We sought, among 9 crystals of space group Cmm2, one with a shear modulus of 132.06 GPa, within 4.00 GPa. The shear modulus was calculated for one candidate at a time, using SevenNet-0+D3(BJ) in SevenNet 0.13.0.

Values of the mean nearest-neighbour distance from earlier calculations are available for all candidates and are collected in the table below.

| candidate | mean nearest-neighbour distance (Å) |
|---|---|
| ZnGa2Se2S2 | 2.349 |
| ZnIn2Se2S2 | 2.428 |
| Ti2SiSnO8 | 1.878 |
| Sc2ZnSe2S2 | 2.417 |
| Ba3HfTi2O9 | 2.125 |
| ZrSi2GeO8 | 1.831 |
| ZnAl2Se2S2 | 2.322 |
| HfSi2GeO8 | 1.830 |
| Zr2SiSnO8 | 1.932 |

The choice of the next candidate was based on earlier results for crystals of space group Cmm2, in which a larger mean nearest-neighbour distance mostly accompanies a lower shear modulus.

1. For Sc2ZnSe2S2, the first candidate, the calculated shear modulus is 11.69 GPa.
2. Next, ZrSi2GeO8 was chosen for its smaller mean nearest-neighbour distance of 1.831 Å, since the previous value was too low. It yields 121.89 GPa.
3. With the value below the target, we turned to HfSi2GeO8, whose mean nearest-neighbour distance is smaller at 1.830 Å, giving 132.42 GPa.

Accordingly, this is the crystal being sought, found after three runs.